Which of 9 films with (001) faces that contain silicon has an ionisation energy of 5.294 eV, within 0.100 eV? Candidates are calculated one by one with PBEsol in VASP. Earlier calculations give the band gap of each candidate:

| candidate | crystal structure | film | band gap (eV) |
|---|---|---|---|
| Si2Ge(001) | C2/m | 10.0 Å, H-capped | 1.2 |
| Si(001) | diamond | 5.4 Å, H-capped | 1.9 |
| Mg6SiGe2(001) | Immm | 20.2 Å | 0.2 |
| NaScSi2O6(001) | C2/c | 7.7 Å | 1.9 |
| ZrSiO4(001) | I4_1/a | 5.2 Å | 4.2 |
| SiGe(001) | C2/c | 5.6 Å, H-capped | 2.1 |
| BaSiN2(001) | Cmce | 3.8 Å | 1.4 |
| SiGeO4(001) | P-42_1m | 16.8 Å | 1.0 |
| SiGeSn(001) | C2/m | 10.6 Å, H-capped | 0.8 |

For films with (001) faces that contain silicon, a larger band gap has mostly come with a higher ionisation energy in earlier results, and the choice uses this. The first candidate is Si2Ge(001). Its ionisation energy comes out as 4.873 eV. The last result is below the target, so the search moves to a larger band gap. BaSiN2(001), with 1.4 eV, gives 2.879 eV. The result for BaSiN2(001) moved away from the target, against the rule of thumb. Band gap is not all that counts. To bring the value up, the next candidate has a larger band gap: ZrSiO4(001) (4.2 eV). It returns 7.420 eV. Above target, so SiGe(001) is chosen for its smaller band gap of 2.1 eV. It yields 5.262 eV. The search ends here, after four runs. This crystal is the one sought.